## Finding the biaxial strain in the (10-10) plane that sets the mean nearest-neighbour distance of Al3Ga2As5 (R3m)

Worked exercise: using PET-OMat-S in UPET 0.3.1, determine the biaxial strain in the (10-10) plane for which the mean nearest-neighbour distance of Al3Ga2As5 (R3m) equals 2.44 Å to within 0.01 Å. The calculations can be carried out only at the following settings: -4.5, -3, -1.5 and 0 %.

At 0 % the calculation gives 2.48 Å.

As the current value is too high and stretching a crystal usually moves its atoms apart, the search moves to -3 %. This gives 2.44 Å. This lies within the tolerance, so we are finished after two runs.